The aim is to find the biaxial strain in the (0001) plane at which YGaN2 (P3m1) has an in-plane stress of 3.2 GPa (tolerance 0.4 GPa). Calculations were run with PBE in CP2K. The available settings are limited to -2.4, -1.2, +1.2 and +2.4 %.

Starting at +1.2 %, the value obtained is 1.7 GPa.

It is known that more stretching needs more tensile stress. As the value at this point was too low, +2.4 % was chosen next and returned 3.2 GPa.

This meets the target within the tolerance, and the search finished after two runs.